## Search among crystals that contain sodium for a chosen volume per atom

PBE+D3 calculations in Quantum ESPRESSO are used to find, among 11 crystals that contain sodium, one with a volume per atom of 22.195 Å³. A result within 0.400 Å³ counts as a match. Candidates are calculated one by one.

For all candidates, the mean atomic mass is known in advance. It is listed here.

| candidate | structure | mean atomic mass (u) |
|---|---|---|
| Na2ZnGeO4 | C222_1 | 31.00 |
| NaS | P-62m | 27.52 |
| NaBr | rock salt | 51.45 |
| NaZnP | P4/nmm | 39.78 |
| NaNO2 | Imm2 | 17.25 |
| NaCl | rock salt | 29.22 |
| NaZnCO3F | P-6m2 | 23.91 |
| NaF | rock salt | 20.99 |
| NaH | rock salt | 12.00 |
| Na2O | Pn-3m | 20.66 |
| Na2AuP | Cmcm | 68.48 |

Within crystals that contain sodium, the volume per atom is mostly larger where the mean atomic mass is higher. Earlier results show this trend. It guides which candidate comes next.

The first run is for NaCl. Its volume per atom is 22.652 Å³.

Too high. NaS is chosen next for its lower mean atomic mass of 27.52 u. The result is 22.153 Å³.

This crystal is the one sought. The search ends.